# Determination of the biaxial strain in the (001) plane at which NaH (rock salt) reaches a target mean nearest-neighbour distance

The question is at which biaxial strain in the (001) plane the mean nearest-neighbour distance of NaH (rock salt) equals 2.38 Å, to within 0.01 Å. It is answered by PET-OMAD-S calculations carried out in UPET. Runs are available only at the following settings: -2.25, -1.5, -0.75 and 0 %.

The first run is made at 0 % and gives 2.40 Å.

The current result is too high. It is known that stretching a crystal usually moves its atoms apart. Accordingly, -0.75 % is chosen next. Result: 2.38 Å. This value lies within the tolerance around the target of 2.38 Å, so the search stops here.